Calculations with PBE in the unnamed code are used to find the uniaxial strain along z at which the volume per atom of Pd (fcc) comes to 15.76 Å³, within 0.03 Å³. The available runs cover -3, -2.5, -2, -1.5, -1, -0.5, 0, +0.5, +1.5, +2.5 and +3 % and nothing in between.

The search opens at 0 %, where the result is 15.35 Å³.

So far the result is too low, and stretching a crystal usually gives it more volume. That points the search toward +0.5 %, where the value becomes 15.43 Å³.

Treating the change between the last two runs as linear, we expect the target near +2.56 %. The run at +2.5 %, the nearest available, gives 15.74 Å³.

This lies close enough to the target to end the search.